Finding the pressure at which the lattice parameter c of Ge3C2 (Imm2) is 32.072 Å, within 0.100 Å, took several GFN1-xTB calculations in tblite, which I describe below. The settings open to us are 0, 4, 8 and 16 GPa, and no other values can be run.

The first setting was 8 GPa, with a result of 31.278 Å. The value so far was too low, and since pressure usually shortens the lattice parameters, the next setting had to lie on the side that corrects this. I chose 4 GPa, which gave 31.708 Å. A linear estimate from the last two runs gives roughly 0.6 GPa, and since 0 GPa is the nearest available setting, I ran that and obtained 32.346 Å. No setting reached the target in the end. 0 GPa and 4 GPa are neighbours among the available settings, and 32.072 Å lies between their results, yet neither result falls within the tolerance. The closer of the two is 0 GPa, with 32.346 Å, and a straight line between them reaches the target at about 1.7 GPa.